**Selection by bulk modulus within crystals that contain phosphorus**

Which of 12 crystals that contain phosphorus has a bulk modulus of 45.48 GPa, to within 2.00 GPa? To answer this, candidates are calculated one after another with PBEsol, using the unnamed code. The table below records the formation energy of the candidates, taken from earlier calculations.

| candidate | formation energy (eV/atom) |
|---|---|
| ZnPbP2 (I-42d) | 0.020 |
| Al5As3P2 (R3m) | -0.487 |
| Al2AsP (Pmn2_1) | -0.505 |
| GaP (rock salt) | -0.067 |
| InP (zinc blende) | -0.209 |
| Mg3P2 (P-3m1) | -0.650 |
| Al2GaIn3As3P3 (Cm) | -0.281 |
| Ga2InBi2P (P3m1) | 0.048 |
| YAg2P2 (I4/mmm) | -0.509 |
| TaWMoP3 (R3) | -0.754 |
| CsCd4P3 (R-3m) | -0.187 |
| Ga4Cu2P2Se3S (C2) | -0.457 |

For crystals that contain phosphorus, a higher formation energy has mostly been accompanied by a lower bulk modulus in earlier results. This relation is used to direct the search.

1. The first candidate is Al2GaIn3As3P3, whose bulk modulus comes out as 67.86 GPa.
2. The result lies above the target. Accordingly, CsCd4P3 was selected, whose formation energy of -0.187 eV/atom is higher. Its calculation yielded 44.85 GPa.

As this agrees with the target of 45.48 GPa, the crystal in question is the one sought, found after two runs.